# Finding the shear strain between [010] and [001] that gives ZnSiN2 (Pna2_1) a target minimum direct gap

We want to find the shear strain between [010] and [001] at which ZnSiN2 (Pna2_1) has a minimum direct gap of 3.589 eV, to within 0.006 eV, using PBE in CP2K. Runs are only possible at the following settings: 0, +2.25, +4.5 and +6.75 %.

A first run at 0 % comes out at 3.633 eV.

Since the extreme setting we began with gave a value that was too high, the search could only proceed in one direction. Running +2.25 % next gave 3.627 eV.

The value changed the right way but fell short, so we push on to +4.5 %, which yields 3.593 eV.

The result is within the tolerance, which completes the search after three runs.

Below, each run mentioned in the text appears once, in the same order as it was made.

| strain (%) | minimum direct gap (eV) |
|---|---|
| 0 | 3.633 |
| 2.25 | 3.627 |
| 4.5 | 3.593 |